Which of 12 crystals that contain titanium has a density of 12.01 g/cm³, within 0.30 g/cm³? To find out, we run PET-OMat-S calculations in UPET, one candidate per run. Each candidate comes with a known mean atomic mass:

```json
[
  {"candidate": "Ti6VC2N5", "structure": "R3m", "mean atomic mass (u)": 30.87},
  {"candidate": "TiTaNb2Rh4", "structure": "Amm2", "mean atomic mass (u)": 103.28},
  {"candidate": "Hf2Ti4CN", "structure": "P-3m1", "mean atomic mass (u)": 71.81},
  {"candidate": "HfTi2W3N6", "structure": "P3m1", "mean atomic mass (u)": 75.82},
  {"candidate": "Ti2TaC3", "structure": "P-3m1", "mean atomic mass (u)": 52.12},
  {"candidate": "Ti5VC4", "structure": "P-3m1", "mean atomic mass (u)": 33.83},
  {"candidate": "TiCrC2", "structure": "P4/mmm", "mean atomic mass (u)": 30.97},
  {"candidate": "Hf3Ti2CN4", "structure": "R3m", "mean atomic mass (u)": 69.92},
  {"candidate": "TiAlNi2", "structure": "Heusler", "mean atomic mass (u)": 48.06},
  {"candidate": "Ti2CN", "structure": "R3m", "mean atomic mass (u)": 30.44},
  {"candidate": "Ti3VSi8", "structure": "Cm", "mean atomic mass (u)": 34.94},
  {"candidate": "Ti5Te2Se2", "structure": "C2/m", "mean atomic mass (u)": 72.50}
]
```

We can lean on earlier results here. For crystals that contain titanium, a higher mean atomic mass mostly comes with a higher density. Our first calculation is for TiCrC2, which comes to 5.48 g/cm³. Below the target. Next is HfTi2W3N6, whose mean atomic mass is higher at 75.82 u, giving 12.18 g/cm³. This is the crystal that meets 12.01 g/cm³, and we stop.